## Searching crystals of space group C2 for a target formation energy

Which of 9 crystals of space group C2 had a formation energy of -0.467 eV/atom, within 0.090 eV/atom? To find out, we calculated the formation energy of one candidate at a time, using PW91 in SIESTA. For each candidate, the volume per atom was available from earlier calculations, and we gathered these values into the table below.

| candidate | volume per atom (Å³) |
|---|---|
| Ge3SnO8 | 15.094 |
| MgZnO2 | 12.330 |
| Si3SnO8 | 14.690 |
| ZnCu2SnSe2S2 | 22.263 |
| Si2GeCO8 | 11.759 |
| Y2TaNbO8 | 12.536 |
| ZrSi2GeO8 | 15.995 |
| ZnIn4CdSe8 | 28.867 |
| ScInSi2O7 | 12.109 |

Among crystals of space group C2, a larger volume per atom had mostly gone together with a higher formation energy in earlier results. This pattern helped us decide which candidate to try.

1. The first candidate was Ge3SnO8, and its formation energy came out as -1.468 eV/atom.
2. This was too low, so next we chose a crystal with a larger volume per atom: ZnCu2SnSe2S2, whose volume per atom is 22.263 Å³. It gave -0.428 eV/atom.

Its result fell within the tolerance of the target, and we ended the search after two runs.